### Target maximum atomic spin moment: a search among crystals that contain copper

Target: a maximum atomic spin moment of 0.56 μB, within 0.04 μB, among 8 crystals that contain copper. Candidates are calculated sequentially with LDA in GPAW 26.7.0. These calculations start from structures that had already been relaxed with r2SCAN. Earlier calculations give the following values of density of states near the Fermi level for the candidates.

| candidate | structure | DOS within 0.2 eV of the Fermi level (states/eV per atom) |
|---|---|---|
| TiAlCu2 | P4/mmm | 0.827 |
| CoCu | NiAs type | 1.047 |
| NiCu2SnS4 | I-4 | 0.727 |
| CoCu2Sn | Heusler | 0.842 |
| Al5CoNi3Cu | P4mm | 0.421 |
| Al2Ni2Cu3Pt3 | Pm | 0.786 |
| ZrCuF6 | Fm-3m | 0.469 |
| CoCu3 | P6_3/mmc | 1.170 |

Among crystals that contain copper, a higher density of states near the Fermi level has mostly gone with a larger maximum atomic spin moment in earlier results. The search uses this to decide which candidate to try. The search starts with Al5CoNi3Cu. Its maximum atomic spin moment comes out at 0.33 μB. Too low. The next choice is NiCu2SnS4, whose density of states near the Fermi level of 0.727 states/eV per atom is higher, and it yields 0.55 μB. With this result inside the tolerance, the crystal sought has been found.